# Choice of strain along [1-100] under uniaxial stress to reach a specified mean nearest-neighbour distance for V3B3N8 (P-6)

The question addressed here is which strain along [1-100] under uniaxial stress gives V3B3N8 (P-6) a mean nearest-neighbour distance of 1.6208 Å, to within 0.0005 Å. Runs are carried out with PBEsol in VASP 6.6.1. It should be borne in mind that the workflow permits runs at -4.5, -3, -1.5 and 0 % alone.

A first calculation at 0 % returns 1.6314 Å.

It is known that stretching a crystal usually moves its atoms apart. With the present value too high, the search therefore moves to -1.5 %, which returns 1.6269 Å.

A straight line through the last two runs reaches the target at about -3.5 %. The nearest available setting is -3 %, which gives 1.6234 Å.

The last two points, joined by a straight line, meet the target at around -4.1 %. Taking the nearest available setting, -4.5 %, the result is 1.6207 Å.

This falls within tolerance, so the search is complete after four runs.